Goal: among 8 films that contain sulfur, find one whose minimum direct gap is 1.1 eV within 0.1 eV. Calculations use PBE+D4 in CP2K 2026.2, one crystal at a time.

Earlier calculations give the mean nearest-neighbour distance of each candidate. They are listed below.

| candidate | crystal structure | film | mean nearest-neighbour distance (Å) |
|---|---|---|---|
| LiInS2(11-20) | – | 8 Å, S at the surface | 2.45 |
| Cd3Se2S(110) | – | 13 Å, S at the surface | 2.58 |
| Li2In2SeS3(11-20) | – | 8 Å, Se at the surface | 2.48 |
| Li2In2TeS3(11-20) | – | 8 Å, Te at the surface | 2.49 |
| Cd2HgSeS2(11-20) | P3m1 | 6.3 Å | 2.54 |
| Li2In2S3O(11-20) | – | 8 Å, O at the surface | 2.21 |
| CaSO4(110) | F-43m | 12.0 Å | 1.63 |
| Li4SeS(11-20) | R-3m | 8.3 Å | 2.43 |

Earlier results for films that contain sulfur show that a larger mean nearest-neighbour distance mostly goes with a smaller minimum direct gap. This guides the choice.

First candidate: LiInS2(11-20), with 2.4 eV.

Since the result is too high, the next candidate has a larger mean nearest-neighbour distance: Cd3Se2S(110), at 2.58 Å, giving 1.1 eV.

This is the crystal we wanted. We stop here.